Finding the share of O replaced by N that gives SiO2 (I4_1/amd) the wanted lattice parameter c

For SiO2 (I4_1/amd), we search for the share of O replaced by N that gives a lattice parameter c of 8.526 Å, within 0.004 Å. Each run uses PET-OMat-S in UPET. Only 0, 5, 12.5 and 25 % are available as settings for the runs.

Our first run uses 12.5 % and returns 8.609 Å. This is too high, and one run does not show which way to go, so we try 0 % next. It gives 8.516 Å.

We take 5 % next, as the target lies between the values at 0 % and 12.5 %. This run gives 8.537 Å. No setting reaches 8.526 Å within the tolerance. The target lies between the results for 0 % and 5 %, but neither comes close enough. The closest is 0 %, with 8.516 Å. A straight line between the two results reaches 8.526 Å at about 2.4 %.